This entry follows a search among 10 crystals that contain gallium for an effective hole mass of 0.811 mₑ, to within 0.020 mₑ. Each candidate was calculated in turn with LAK in VASP. Be aware that the structures were not relaxed with the same method. The relaxation was done earlier with PBEsol.

Previous calculations already provide the band gap for all candidates. They are collected in the table.

| candidate | structure | band gap (eV) |
|---|---|---|
| GaIn2As3 | Cc | 0.800 |
| Al2GaInN4 | P3m1 | 2.000 |
| GaIn4As3P2 | Imm2 | 1.050 |
| GaIn2P3 | Cm | 1.783 |
| NbGaC2 | P6_3mc | 0.435 |
| Al4GaBN6 | Cm | 4.862 |
| ScAlGaN3 | P3m1 | 2.028 |
| AlGaAsP | Pmc2_1 | 1.825 |
| Ga6SbAsP4 | Pm | 1.193 |
| Y6ScGaN8 | P2/m | 0.934 |

Within crystals that contain gallium, the band gap and the effective hole mass have mostly risen together in earlier results: a larger band gap, a larger effective hole mass. That helps decide where to look.

1. A first calculation for Al2GaInN4 yields an effective hole mass of 0.775 mₑ.
2. The result lies below the target. We therefore moved to a larger band gap and tried ScAlGaN3 (2.028 eV), which gives 0.736 mₑ.
3. The result for ScAlGaN3 moved away from the target, against the rule of thumb, so the band gap is not all that matters. The search continues. Since the value is too low, the next candidate should have a larger band gap. That is Al4GaBN6, at 4.862 eV, and it yields 0.819 mₑ.

This crystal meets the target of 0.811 mₑ and is the one we wanted. The search took three runs.